Which of 13 point defects in crystals that contain arsenic has a change in volume per atom of 1.00 %, within 0.20 %? We answer this one candidate at a time. Each calculation uses PBE in GPAW.

From earlier calculations we have the following distances to the site's neighbours.

```
candidate     crystal structure                      defect  mean distance to neighbours (Å)
B2AsN                     P-4m2                       25% S                            1.973
Cu3AsS4                  Pmn2_1  Se-doped, cell of 32 atoms                            2.428
Al2In2Sb2AsP               Pmm2                      25% Sn                            2.782
Al7As6P                    Imm2  Ge-doped, cell of 28 atoms                            2.529
Al4SbAsP2                 P-42m  Se-doped, cell of 32 atoms                            2.589
Ga2In4SbAs5                P3m1                      20% Si                            2.570
Al2Ga3As5                  Imm2  Hg-doped, cell of 30 atoms                            2.637
B2SbAs                    P-4m2  Sn-doped, cell of 32 atoms                            2.283
Al4SbAs3                   Amm2                      25% Ge                            2.473
GaInSbAs                   P3m1                      25% Sn                            2.783
Na4AsBr                  I4/mmm  Te-doped, cell of 24 atoms                            3.092
GaB2As3                    Imm2                       25% C                            2.118
Al2In2AsP3                  R3m  Cd-doped, cell of 32 atoms                            2.601
```

Earlier results for point defects in crystals that contain arsenic show a pattern. Those with a larger distance to the site's neighbours mostly have a larger change in volume per atom. This guides the choice. First candidate: GaInSbAs with 25% Sn, with a change in volume per atom of 1.49 %. The result lies above the target. So we move to a smaller distance to the site's neighbours. Hg-doped Al2Ga3As5, with 2.637 Å, gives 1.27 %. A linear estimate asks for a distance to the site's neighbours of about 2.458 Å. Of the remaining crystals, Al4SbAs3 with 25% Ge is nearest, with 2.473 Å. This gives -1.38 %. Draw a straight line through the last two points. It meets the target near a distance to the site's neighbours of 2.620 Å. Cd-doped Al2In2AsP3 is closest, at 2.601 Å, and yields 1.20 %. This crystal meets the target of 1.00 %. The search stops here.